Which of 8 crystals of space group Amm2 has a band gap of 1.00 eV, within 0.05 eV? To answer this, the band gap was calculated one candidate at a time using PBE+D3(BJ) in Quantum ESPRESSO 7.5. Before these calculations, the structures of the crystals had been relaxed with a different method, PBE. Each candidate is listed below together with its mean atomic mass, which was known in advance.

| candidate | mean atomic mass (u) |
|---|---|
| Zn3CdSeS3 | 60.5 |
| Mg3CdSeS3 | 45.1 |
| CdHg3SeS3 | 111.2 |
| K4Ag2AsP | 59.8 |
| Cd4TeS3 | 84.2 |
| La2CdSi | 104.6 |
| Na2CuAgO4 | 35.2 |
| CdCu3SeS3 | 59.8 |

Among crystals of space group Amm2, previous results suggest that when the mean atomic mass is higher, the band gap is mostly smaller, so this relation was used to select candidates. The first calculation was done for Cd4TeS3, and the result is 0.21 eV. The result is too low, which points to a lower mean atomic mass. The next candidate is therefore K4Ag2AsP, with a mean atomic mass of 59.8 u, and it gives 1.18 eV. Drawing a straight line through the last two results, the target would be reached at a mean atomic mass of about 64.3 u, so the nearest remaining candidate, Zn3CdSeS3 (60.5 u), was calculated next and gives 1.00 eV. Since this result lies within the tolerance, this crystal is the one being looked for, and the search was complete after three runs.